The goal is an ionisation energy of 4.0 eV for Ge2SeS (single layer), within 0.1 eV. We look for the biaxial strain in its plane that gives it. The runs use WC in GPAW. Nothing between the listed points is computed. The available settings are -2, -1, 0, +1 and +2 %.

The first run is at 0 %. It gives 4.4 eV. The value is above the target. We do not yet know the direction, so the next run is at +2 %. That gives 4.7 eV. From a straight line through the last two runs, the target sits at roughly -2.7 %. Running at -2 %, the closest option, gives 4.0 eV. That result falls inside the tolerance. The search ends here, with three runs in total.